Aim: find the biaxial strain in the (001) plane at which the minimum direct gap of SrTiO3 (cubic perovskite) reaches 2.119 eV, within 0.006 eV. Calculations with PBEsol in CP2K answer this. Runs are possible only at 0, +1, +2 and +3 %.

First run at +3 %. Result: 2.035 eV. Run 1 was at an end of the available range. The value was too low. The search continues on the one remaining side. Setting +1 % gives 2.115 eV. The setting +1 % gives 2.115 eV, which meets the target. The search used two runs.